I looked for a band gap of 5.1 eV, within 0.1 eV, among 11 crystals that contain zinc. Each candidate was calculated in turn, using PBEsol in the unnamed code.

Here are the candidates with their known mean atomic masses:

```
candidate                   mean atomic mass (u)
ZnCu2 (CdI2 type)                           64.2
ZnCu2GeS4 (I-42m)                           49.2
CaZnF4 (I4_1/a)                             30.2
ZnF2 (Pnnm)                                 34.5
Cu2ZnSnSe4 (I-42m)                          78.4
ZnSnN2 (Pna2_1)                             53.0
RbZnF3 (cubic perovskite)                   41.6
Zn3Cu (P4/mmm)                              64.9
TlZnBr3 (cubic perovskite)                 101.9
ZnSiP2 (chalcopyrite)                       38.9
ZnSe (zinc blende)                          72.2
```

Earlier results help here. For crystals that contain zinc, those with a higher mean atomic mass mostly show a smaller band gap. So the mean atomic mass guides the search. ZnCu2 came first, with a result of 0.0 eV. The value was too low, so the next candidate needed a lower mean atomic mass. CaZnF4 has 30.2 u. Its result was 5.2 eV. That matches 5.1 eV within the tolerance. This is the one. It took two runs.